Screening of crystals of three elements for a target band gap

Among 11 crystals of three elements, a crystal with a band gap of 1.84 eV within 0.20 eV is sought. The candidates are calculated one after another with SCAN in GPAW. Prior to these calculations, the structures were relaxed with HSE06.

The mean atomic mass is already known for each candidate and is listed in the following table.

```
candidate         structure  mean atomic mass (u)
ScInS2                  R3m                  56.0
ZrSiO4                F-43m                  30.6
MgPb2S3               P-3m1                  89.1
SrBi2O6               P-31m                  66.8
BaSnO3     cubic perovskite                  60.8
Li2SnTe3               Imm2                  85.9
AuIrS2                 R-3m                 113.3
HfSiO4                F-43m                  45.1
Li2SnTe3                 Cm                  85.9
CaCu2S2               P-3m1                  46.3
LuVO4              I4_1/amd                  48.3
```

For crystals of three elements, it is known from earlier results that the band gap is mostly smaller where the mean atomic mass is higher. This relation served as a guide in the search. The search is begun with LuVO4, giving 3.42 eV. The result lies above the target. Accordingly, SrBi2O6, whose mean atomic mass of 66.8 u is higher, is calculated next and gives 1.88 eV. This crystal is therefore the one that was sought, and the search was concluded after two runs.